Finding the strain along [100] under uniaxial stress that gives Zr2HfGeO8 (P1) the wanted band gap

I want to find the strain along [100] under uniaxial stress at which Zr2HfGeO8 (P1) has a band gap of 3.806 eV, to within 0.009 eV. The runs use WC in SIESTA 5.4.2. The structures used here come from earlier relaxations with PBE. Runs are possible only at the following settings: -1.5, -0.75, 0, +0.75 and +1.5 %.

The run at 0 % comes out at 3.851 eV. That is too high. With one run it is not yet clear which way to go, so a second run is made at -1.5 %. It gives 3.920 eV. From the last two runs, a linear estimate gives +0.98 %. The closest setting available is +0.75 %, and it gives 3.800 eV. With this result inside the tolerance, the search is complete after three runs.